The question is at which biaxial strain in the (100) plane the density of Ce2ZrO6 (Immm) reaches 6.66 g/cm³, within 0.01 g/cm³. I answered it with MACE-MPA-0 calculations in MACE. Only 0, +0.5, +1 and +1.5 % are available as settings for the runs.

I started at +0.5 %, which gives 6.69 g/cm³. So far the value is too high. The next setting follows from the fact that stretching a crystal usually lowers its density, which points to +1.5 %. Its result is 6.63 g/cm³. Drawing a straight line through the last two results gives roughly +1.00 %. The next run is at +1 %, the nearest available setting, and gives 6.66 g/cm³. The value is acceptably close to 6.66 g/cm³, so no further runs are needed.